This page tracks a search among 9 crystals that contain lanthanum. The goal is a minimum direct gap of 3.534 eV, give or take 0.100 eV. Candidates are calculated one by one with PBEsol0 in VASP. The crystal structures were relaxed beforehand with PBE.

The mean atomic mass is already known for every candidate. It is listed below.

| candidate | structure | mean atomic mass (u) |
|---|---|---|
| LaScO3 | P3m1 | 46.37 |
| LaCuPCl | R3m | 67.22 |
| LaSc2AlO6 | R3 | 35.18 |
| LaCuSbCl | R3m | 89.92 |
| LaYO3 | P3m1 | 55.16 |
| La2I3Br3 | P-6 | 112.28 |
| LaAlO3 | P3m1 | 42.78 |
| LaCuNCl | R3m | 62.98 |
| LaCuAsCl | R3m | 78.21 |

The choice is guided by earlier results for crystals that contain lanthanum. They show that a higher mean atomic mass mostly comes with a smaller minimum direct gap. The search begins with LaCuPCl, which gives 3.650 eV. The result is above the target. The next candidate should have a higher mean atomic mass. We take LaCuAsCl, whose mean atomic mass is 78.21 u, and get 3.498 eV. This crystal matches the target within the tolerance. The search is done.